# Finding a crystal with a set band gap among films that contain magnesium

To find which of 9 films that contain magnesium reaches a band gap of 1.43 eV within 0.10 eV, we ran PBEsol calculations in VASP, one candidate at a time. The mean nearest-neighbour distance of each candidate was already known from earlier calculations and is listed below.

```
candidate,crystal structure,film,mean nearest-neighbour distance (Å)
MgZn2SnO4(010),–,"11 Å, Sn at the surface",1.972
Mg2ZnO3(001),Immm,13.5 Å,2.060
Mg2ZnHg2Te5(010),Cm,4.5 Å,2.670
MgTiO3(0001),R-3,9.2 Å,1.888
Mg3P2(11-20),P-3m1,8.3 Å,2.544
MgAg2(001),Cmcm,11.9 Å,2.828
Mg4CdS5(100),I-4m2,6.0 Å,2.404
Mg5Si5Sb2As8(11-20),–,"10 Å, Sb at the surface",2.400
MgTi2SnO6(0001),–,"9 Å, Sn at the surface",1.916
```

Earlier results had shown that, for films that contain magnesium, the mean nearest-neighbour distance and band gap mostly move in opposite directions, a larger mean nearest-neighbour distance going with a smaller band gap. This informed the choice.

The search began with MgZn2SnO4(010). Its band gap was 2.04 eV.

Too high. The next candidate, Mg2ZnO3(001), had a larger mean nearest-neighbour distance of 2.060 Å and came out at 1.44 eV.

That matched the target of 1.43 eV, and no further crystals were checked.